# Crystals of space group I4/mcm: picking a crystal by its transverse speed of sound

The search covers 11 crystals of space group I4/mcm. The goal is a transverse speed of sound of 2.5 km/s within 0.1 km/s, calculated for each candidate in turn with PBEsol in VASP.

For each candidate we already know the mean nearest-neighbour distance from previous calculations, as the table shows.

```
candidate	mean nearest-neighbour distance (Å)
AlInTe2	2.822
CsInSe2	2.857
InTlSe2	2.817
KHF2	1.545
Sc2Fe	2.668
In2Ir	2.776
AlPt3	2.618
Hf2Si	2.705
Ta2Co	2.543
Hf2Ge	2.742
GaPt3	2.607
```

We pick candidates with a simple rule that holds for crystals of space group I4/mcm: a larger mean nearest-neighbour distance usually comes with a lower transverse speed of sound. First you compute AlInTe2 and get 1.8 km/s. That is too low, so the next candidate has a smaller mean nearest-neighbour distance: Ta2Co, with 2.543 Å. It gives 2.3 km/s. Since the value falls short of the target, KHF2 comes next, with a smaller mean nearest-neighbour distance of 1.545 Å. It gives 2.5 km/s. The value is close enough to 2.5 km/s, so this crystal is the answer.